The aim here is to find the biaxial strain in the (0001) plane at which the density of ZrTaCN (P3m1) comes to 10.806 g/cm³, within 0.020 g/cm³. Each step is a PBE calculation run in CP2K. Calculations are available only at -1.5, -1, -0.5 and 0 %, so the answer has to be one of these settings.

A first calculation at 0 % yields 10.598 g/cm³. With the value too low, the relevant fact is that stretching a crystal usually lowers its density. Accordingly the next run uses -1 %, giving 10.758 g/cm³. Drawing a straight line through the last two results, we expect the target near -1.30 %. We therefore run at -1.5 %, the closest available setting, and obtain 10.839 g/cm³. The results for the adjacent settings -1.5 % and -1 % straddle 10.806 g/cm³, and neither is close enough. Of the two, -1.5 % is nearer, giving 10.839 g/cm³. Drawing a straight line between the two results, one would expect to reach the target at about -1.30 %.